Calculations with PBE+D3 in SIESTA 5.4.2, done one candidate at a time, were used to find which of 12 crystals that contain selenium has an effective hole mass of 0.394 mₑ, within 0.009 mₑ. The table lists the band gap for each candidate, from previous calculations.

| candidate | structure | band gap (eV) |
|---|---|---|
| Zn4TeSe3 | P-43m | 1.268 |
| Zn6TeSeS4 | R3 | 1.573 |
| Al8Te3Se3S2 | Pm | 1.028 |
| MgCd5Se4S2 | P3m1 | 1.018 |
| Mg3ZnSe4 | Cm | 2.245 |
| Mg4TeSe3 | P-43m | 2.346 |
| ZnCd5Se4S2 | P3m1 | 0.847 |
| MgZnSe2 | Cm | 1.982 |
| Ga7InSe4S4 | Cm | 0.936 |
| MgZn4Se5 | R3m | 1.536 |
| Ga2SeS | P6_3mc | 1.009 |
| In2SeS | P-6m2 | 0.325 |

The choice is guided by earlier results for crystals that contain selenium, where a larger band gap mostly came with a larger effective hole mass. The calculated effective hole mass of Ga7InSe4S4, the first candidate, is 0.288 mₑ. Below target, so the next candidate has a larger band gap: Zn6TeSeS4 at 1.573 eV. It gives 0.372 mₑ. Too low. Moving to a larger band gap, I ran MgZnSe2 (band gap 1.982 eV) and got 0.389 mₑ. That is close enough to 0.394 mₑ to be within the tolerance, so this crystal is the one sought.